The task is to find which of 13 crystals of space group R3m has a minimum direct gap of 1.6 eV, within 0.1 eV. The minimum direct gap is computed with WC in FLEUR, one candidate at a time. Before these calculations, all structures had been relaxed with PBEsol.

The table below gives the known mean atomic mass of each candidate.

| candidate | mean atomic mass (u) |
|---|---|
| YSc3In3N7 | 47.59 |
| Si3Ge | 39.22 |
| SnC | 65.36 |
| MgGeN2 | 31.24 |
| Cu3TeS3Cl | 56.23 |
| YSc3Ga3N7 | 37.93 |
| MgZnO2 | 30.42 |
| Ga2O3 | 37.49 |
| MgAlGaO4 | 26.43 |
| Sc2O3 | 27.58 |
| YSc3Al3N7 | 28.77 |
| ScGaN2 | 35.67 |
| ScAlN2 | 24.99 |

In earlier results for crystals of space group R3m, candidates with a higher mean atomic mass mostly showed a smaller minimum direct gap. That trend guides the selection here.

Run 1: SnC, giving 0.8 eV.

Since the value is too low, the next choice is Cu3TeS3Cl, whose mean atomic mass of 56.23 u is lower. It yields 0.8 eV.

Too low. We move to a crystal with a lower mean atomic mass, namely YSc3In3N7 (47.59 u), which gives 1.5 eV.

That meets the requirement, and this crystal is the one the search was after. The search took three runs.